The aim is to find the biaxial strain in the (001) plane at which HfTi3O8 (P2) reaches a volume per atom of 10.734 Å³, to within 0.020 Å³. We use PBEsol calculations, run in VASP. The settings we can compute are limited to 0, +1, +2 and +3 %.

The starting point is +3 %, with a result of 10.982 Å³. With the value too high at this point, the physics helps: stretching a crystal usually gives it more volume. Following that, the next setting is +1 %, which gave 10.744 Å³. This meets the target of 10.734 Å³ within the tolerance, so no further runs are needed.